The goal is a transverse speed of sound of 3.8 km/s, within 0.1 km/s. The candidates are 12 crystals of space group P-6m2 that contain germanium. We calculate them one after the other with PET-OMat-S, using UPET 0.3.1.

The mean atomic mass of each candidate is already known. It is listed below.

```
candidate    mean atomic mass (u)
InNi4Ge                        70
Ni4HgGe                        85
LaCdGe                        108
CdNi2Cu2Ge                     72
ZrCo6Si2Ge4                    61
CdNi2Au2Ge                    116
Fe3Ge2                         63
Ti4SiGe                        49
TiNi6Si3Ge3                    54
CdNi2Ag2Ge                     86
HfCo6Si3Ge3                    64
Fe3GePb2                      109
```

We use a trend from earlier results. In crystals of space group P-6m2 that contain germanium, a higher mean atomic mass usually comes with a lower transverse speed of sound.

For CdNi2Au2Ge, the first candidate, the transverse speed of sound is 1.2 km/s.

This is too low. So we pick a crystal with a lower mean atomic mass: TiNi6Si3Ge3, with 54 u. It gives 3.2 km/s.

The result is too low, so we go to a lower mean atomic mass. The next candidate is Ti4SiGe (mean atomic mass 49 u). We get 3.8 km/s.

The search ends here, after three runs. This is the crystal we looked for.